Aim: to find the biaxial strain in the (0001) plane at which the density of Ni3TeO6 (R3) reaches 6.565 g/cm³, within 0.010 g/cm³. Method: r2SCAN calculations in VASP 6.6.1. The available settings are limited to -3, -2, -1 and 0 %, and each run uses one of these.

At -1 % the first result is 6.500 g/cm³. At this stage the result is too low, and stretching a crystal usually lowers its density. Setting -3 % is therefore run next. It gives 6.644 g/cm³. The last two runs, joined by a straight line, place the target at about -1.9 %. At -2 %, the nearest setting available, the result is 6.571 g/cm³. The result agrees with the target of 6.565 g/cm³ to within the tolerance, so the search is complete after three runs.